Using UPET with PET-OMAD-S, we search for the biaxial strain in the (001) plane at which the strain normal to the plane of Ni8Si7Ge (Cm) equals -0.96 % to within 0.20 %. We are restricted here to a fixed set of settings, namely -1.6, -0.8, +0.8 and +1.6 %.

We begin at -0.8 %, which gives 0.81 %.
We know that a crystal that is stretched in a plane usually gets thinner across it. With the current value too high, this points to +0.8 % as the next setting, and the run there gives -0.95 %.
That lies close enough to the target of -0.96 %, and the search is complete after two runs.